# Matching a given mean nearest-neighbour distance among crystals that contain silicon

The mean nearest-neighbour distance of 14 crystals that contain silicon is calculated one candidate at a time, with PBEsol in VASP 6.6.1, until one comes within 0.030 Å of 1.831 Å. Known values of the mean atomic mass for all candidates are given in the table.

| candidate | structure | mean atomic mass (u) |
|---|---|---|
| TiCo2NiSi2 | P2_1/c | 46.8 |
| HfTiSi2 | P2_1/m | 70.6 |
| SiTe2 | I-42d | 94.4 |
| W2SiGeO8 | Pmmm | 49.7 |
| MgZnSiSnO6 | R3 | 33.2 |
| ZrHfSi2Se2 | Imma | 80.6 |
| ZnCoSi2As2 | R3m | 55.1 |
| TiMoSi2 | Imm2 | 50.0 |
| Li8SiO6 | P6_3cm | 12.0 |
| Re2Si | I4/mmm | 133.5 |
| FeCo3Si4 | R3 | 43.1 |
| SiAs2 | Pa-3 | 59.3 |
| SiAs2O7 | P6_3/m | 29.0 |
| Mg3ZnSi2Ge2N8 | P1 | 28.2 |

For crystals that contain silicon, a higher mean atomic mass has in earlier results usually been accompanied by a larger mean nearest-neighbour distance. The next candidate was selected accordingly.

The first candidate is ZnCoSi2As2, with a calculated mean nearest-neighbour distance of 2.419 Å. This result is too high, so a crystal with a lower mean atomic mass is taken next: Li8SiO6, with 12.0 u. It gives 1.841 Å. As the result lies within the tolerance, the search ended with this crystal.